# Identifying a crystal with a given volume per atom among crystals that contain magnesium

Sequential PBEsol calculations in VASP 6.6.1 are used to identify, among 12 crystals that contain magnesium, a crystal with a volume per atom of 25.82 Å³ within 0.60 Å³.

The candidates and their known mean atomic mass:

```
candidate   structure  mean atomic mass (u)
MgZrInIr        F-43m                   106
MgSn2O3        Cmc2_1                    52
SrMg2Tl        P4/mmm                    85
MgZnHgSe3          Cm                    88
Mg2ZrO4          Imma                    29
MgAg2SnSe4        I-4                    84
Mg4Se3S         P-6m2                    46
MgTe        NiAs type                    76
Mg3Te2S         P-3m1                    60
Mg3ZnSe2S2       Fmm2                    45
Mg2AsN3        Cmc2_1                    28
MgCu7Se2S6       P3m1                    51
```

For crystals that contain magnesium, a larger volume per atom is mostly found together with a higher mean atomic mass, according to earlier results. Candidates are chosen accordingly.

Starting with Mg3ZnSe2S2, the volume per atom is 23.37 Å³. The value falls short of the target. MgSn2O3, whose mean atomic mass is higher at 52 u, is calculated next. It gives 16.92 Å³. Contrary to the rule, the result for MgSn2O3 is further from the target. Mean atomic mass therefore does not fully control the result. To raise the value toward the target, we move to a higher mean atomic mass with MgZnHgSe3, whose mean atomic mass is 88 u. Its result is 25.69 Å³. As this result lies within tolerance of the target value, this crystal is the one sought.